Among 10 crystals of four elements, a crystal with a maximum zone-centre phonon frequency without LO shift of 262.7 cm⁻¹, within 20.0 cm⁻¹, was sought. Candidates were calculated one after another with HSE06 in the unnamed code. Values of the mean nearest-neighbour distance for all candidates came from earlier calculations and are shown below.

```
candidate   structure  mean nearest-neighbour distance (Å)
NiAuSnSb         P3m1                                2.634
Al2In2P3N        Pmm2                                2.208
La4TeSO4         Cmmm                                2.588
AlIn3Sb3N        P3m1                                2.530
YGaCO          P6_3mc                                2.055
WMoSi2C4         P3m1                                1.913
Zn2SiSnP4         I-4                                2.325
Cu2ZnSnS4         I-4                                2.345
BaAgSeF        P4/nmm                                2.714
ZnCdSi2As4        I-4                                2.412
```

Earlier results for crystals of four elements showed that those with a larger mean nearest-neighbour distance mostly had a lower maximum zone-centre phonon frequency without LO shift, and this guided the choice of candidates.

For the first candidate, WMoSi2C4, the calculation gave a maximum zone-centre phonon frequency without LO shift of 840.3 cm⁻¹. As the result lay above the target, BaAgSeF was taken next for its larger mean nearest-neighbour distance of 2.714 Å, and it gave 262.1 cm⁻¹. This was the crystal that had been sought, and the search ended there.